# Search over share of Ti replaced by Pb for a chosen distance to the site's neighbours of Ti2CN (Pmmn)

We want the share of Ti replaced by Pb at which Ti2CN (Pmmn) has a distance to the site's neighbours of 2.71 Å, to within 0.03 Å. To find it we run PET-OMAD-S in UPET 0.3.1 at several settings. Runs are possible only at 0, 6.25, 12.5 and 25 %.

At 12.5 % the result is 2.29 Å. We are below the target and do not yet know which way to move. So the next run is at 25 %, which gives 2.71 Å. That is close enough to 2.71 Å to count, so the search ends after two runs.